## Target surface energy within a set of films with (10-10) faces

Goal: find which of 11 films with (10-10) faces has a surface energy of 1.77 J/m², within 0.06 J/m². Candidates are calculated one at a time with CHGNet 0.3.0 in the chgnet package.

Known mean nearest-neighbour distance of the candidates, from earlier calculations:

| candidate | crystal structure | film | mean nearest-neighbour distance (Å) |
|---|---|---|---|
| Ta2N(10-10) | P-31m | 4.6 Å | 2.11 |
| NiTe(10-10) | NiAs type | 13.8 Å | 2.61 |
| AlIn2P3(10-10) | P-3m1 | 13.0 Å | 2.47 |
| ZrHfN2(10-10) | R-3m | 3.7 Å | 2.13 |
| KAu2(10-10) | P6_3/mmc | 5.0 Å | 2.98 |
| FeGe(10-10) | P6/mmm | 10.0 Å | 2.41 |
| FeTe(10-10) | NiAs type | 10.7 Å | 2.58 |
| BaMoS3(10-10) | P6_3/mmc | 11.5 Å | 2.61 |
| Ti(10-10) | hcp | 10.1 Å | 2.72 |
| HfN(10-10) | NiAs type | 5.4 Å | 2.20 |
| ZrTi2C3(10-10) | P-3m1 | 11.0 Å | 2.10 |

Earlier results for films with (10-10) faces show that those with a larger mean nearest-neighbour distance mostly have a lower surface energy. This guides the choice. We start with NiTe(10-10). Its surface energy comes out as 0.32 J/m². Below target. The next candidate, Ta2N(10-10), has a smaller mean nearest-neighbour distance of 2.11 Å and gives 1.73 J/m². This is the crystal that was looked for, and the search ends.